Which of 12 crystals that contain indium has a minimum direct gap of 2.05 eV, within 0.10 eV? Candidates are calculated one by one with r2SCAN in VASP.

Known from earlier calculations, the volume per atom values of the candidates are as follows.

| candidate | structure | volume per atom (Å³) |
|---|---|---|
| AlGa2InP4 | Amm2 | 21.6 |
| Al3InAs2P2 | Pm | 22.9 |
| AlGa2In3P6 | Pm | 22.9 |
| ScInO3 | R3c | 12.3 |
| LaYIn2O6 | P3m1 | 13.6 |
| Sc2Al3InCd3O12 | Cm | 12.0 |
| AlGaIn4Sb6 | Pm | 33.1 |
| NbInPt | half-Heusler | 20.2 |
| GaInAsP | Pmn2_1 | 24.2 |
| GaIn3Te2Se2 | F222 | 30.0 |
| Al7InN8 | Cmmm | 8.8 |
| InCdAgSiSe4 | I-4 | 28.8 |

The choice rests on earlier results for crystals that contain indium. There, the minimum direct gap is mostly smaller where the volume per atom is larger. The first candidate is NbInPt. Its minimum direct gap comes out as 0.71 eV. To bring the value up, the next candidate has a smaller volume per atom: Sc2Al3InCd3O12 (12.0 Å³). It returns 2.40 eV. The last two points suggest, on a straight line, a volume per atom of about 13.7 Å³. With 13.6 Å³, LaYIn2O6 is the closest remaining choice, giving 2.07 eV. With this result, the crystal sought is identified.